## Screening tin-doped crystals that contain oxygen for a target change in volume per atom

This search examines 10 tin-doped crystals that contain oxygen for a change in volume per atom of 4.4 %, with a tolerance of 0.1 %. Each candidate is calculated individually with HSE06, using the unnamed plane-wave code.

Earlier calculations provide the distance to the site's neighbours for every candidate, as given in the following table.

<table>
<tr><th>candidate</th><th>crystal structure</th><th>defect</th><th>mean distance to neighbours (Å)</th></tr>
<tr><td>CaV2O6</td><td>C2/m</td><td>Sn-doped, cell of 27 atoms</td><td>1.9937</td></tr>
<tr><td>LaTaO4</td><td>Cmc2_1</td><td>Sn-doped, cell of 24 atoms</td><td>2.0452</td></tr>
<tr><td>Y2O3</td><td>C2/m</td><td>Sn-doped, cell of 30 atoms</td><td>2.4566</td></tr>
<tr><td>LiRuBi2O6</td><td>P2_1/c</td><td>Sn-doped, cell of 40 atoms</td><td>2.3471</td></tr>
<tr><td>Sc2Ge2O7</td><td>C2/m</td><td>Sn-doped, cell of 33 atoms</td><td>1.9322</td></tr>
<tr><td>ZnO</td><td>wurtzite</td><td>Sn-doped, cell of 36 atoms</td><td>2.1911</td></tr>
<tr><td>V2O3</td><td>R-3c</td><td>Sn-doped, cell of 40 atoms</td><td>2.0593</td></tr>
<tr><td>SiO2</td><td>P3_221</td><td>Sn-doped, cell of 27 atoms</td><td>1.9118</td></tr>
<tr><td>La2BiO2</td><td>I4/mmm</td><td>Sn-doped, cell of 25 atoms</td><td>3.9373</td></tr>
<tr><td>PbTiO3</td><td>P2_1/m</td><td>Sn-doped, cell of 30 atoms</td><td>2.4192</td></tr>
</table>

The choice of candidates is guided by earlier results for tin-doped crystals that contain oxygen, in which a larger distance to the site's neighbours mostly accompanies a smaller change in volume per atom.

The search begins with Sn-doped LaTaO4, which gives -0.1 %.

The value is below the target. A smaller distance to the site's neighbours is therefore sought, and Sn-doped SiO2 (1.9118 Å) is calculated next, giving 4.4 %.

The search among the crystals is therefore complete, with this crystal meeting the target of 4.4 %.